### Screening crystals of space group P4/nmm that contain oxygen for a target maximum zone-centre phonon frequency without LO shift

Candidates from 13 crystals of space group P4/nmm that contain oxygen are calculated one by one with PBE in VASP 6.6.1 until one has a maximum zone-centre phonon frequency without LO shift of 1130.59 cm⁻¹ within 30.00 cm⁻¹.

The volume per atom of each candidate, known from earlier calculations, is listed below.

| candidate | volume per atom (Å³) |
|---|---|
| BaO | 21.776 |
| LuClO | 19.134 |
| LaCuTeO | 20.682 |
| LaZnPO | 18.313 |
| NbPO5 | 12.579 |
| LaAgSO | 18.983 |
| NaLaSO | 20.134 |
| WO3 | 14.340 |
| LaCuSeO | 18.374 |
| SrAgOF | 16.028 |
| LaCuSO | 17.073 |
| LaOF | 16.339 |
| CeClO | 19.146 |

Earlier results for crystals of space group P4/nmm that contain oxygen show that those with a larger volume per atom mostly have a lower maximum zone-centre phonon frequency without LO shift, which guides the choice.

First, WO3 is calculated, giving 1010.84 cm⁻¹.

Too low. The next candidate has a smaller volume per atom: NbPO5, at 12.579 Å³, gives 1125.59 cm⁻¹.

After two runs, NbPO5 meets the target with 1125.59 cm⁻¹.